We want to find, among 10 crystals of space group R-3 that contain oxygen, one with a lattice parameter a of 6.154 Å (within 0.050 Å). Each candidate is calculated in turn using PW91 in VASP. Each candidate's mean atomic mass is known beforehand and shown below.

```
candidate  mean atomic mass (u)
Sr2LaRuO6                  51.1
Ba2LaRuO6                  61.1
MgSnB2O6                   26.1
MgSnO3                     38.2
BaSnB2O6                   37.4
MgTiO3                     24.0
MgSiO3                     20.1
SrSnB2O6                   32.4
SnPbB2O6                   44.4
CaSnB2O6                   27.6
```

Among crystals of space group R-3 that contain oxygen, the earlier results show a trend: a higher mean atomic mass mostly comes with a larger lattice parameter a. This tells us where to look.

1. The first candidate, CaSnB2O6, gives 4.911 Å.
2. That is too low, so the next candidate should have a higher mean atomic mass: Sr2LaRuO6, with 51.1 u. It gives 6.061 Å.
3. Too low, so the next choice is Ba2LaRuO6, whose mean atomic mass is higher at 61.1 u. The result is 6.124 Å.

So this is the one, and the search ends after three runs.